Matching a target net spin moment per atom within crystals of space group F-43m

Among 13 crystals of space group F-43m we look for a crystal whose net spin moment per atom is 1.46 μB to within 0.06 μB. Each candidate is calculated separately with r2SCAN, using VASP. For each candidate, the table lists the mean nearest-neighbour distance obtained in earlier calculations.

```
candidate,mean nearest-neighbour distance (Å)
SrMgZrVO6,2.093
Cr4CdCoO8,2.000
BaLaTiFeO6,2.130
MgCr4CoO8,1.978
Fe2CoSi,2.410
Sc4MnZnSe8,2.557
Fe2PtPb,2.750
Fe2CoGe,2.465
KLaTaFeO6,2.143
MnNiRhSn,2.672
MnCoAuGe,2.689
BaSrNiWO6,2.122
BaSrHfVO6,2.135
```

The choice is guided by a trend seen in earlier results for crystals of space group F-43m: where the mean nearest-neighbour distance is larger, the net spin moment per atom is mostly larger.

For BaLaTiFeO6, chosen first, the result is 0.50 μB.

A candidate with a larger mean nearest-neighbour distance should bring the value up. The next one is MnNiRhSn, whose mean nearest-neighbour distance is 2.672 Å, and it gives 1.24 μB.

The value is too low. Moving to a larger mean nearest-neighbour distance, we calculate Fe2PtPb, whose mean nearest-neighbour distance is 2.750 Å, and obtain 1.48 μB.

The search ends here after three runs: this crystal meets the target.